### Finding the share of Te replaced by S at which Cd4TeSe3 (Cm) attains a chosen mean nearest-neighbour distance

This section concerns the share of Te replaced by S needed for the mean nearest-neighbour distance of Cd4TeSe3 (Cm) to reach 2.6797 Å, within a tolerance of 0.0040 Å. I ran PET-OMat-S calculations in UPET at successive settings. Calculations can be carried out only at the following settings: 0, 33.3, 66.7 and 100 %.

The first run, at 66.7 %, gave 2.6545 Å. The result is too low, but one point cannot show the direction of change, so I added a run at 0 %. This gave 2.7117 Å.

A straight line through the last two runs reaches the target at about 37 %. The nearest available setting is 33.3 %, which gave 2.6787 Å. This is close enough to 2.6797 Å to fall within the tolerance, so no further runs were needed.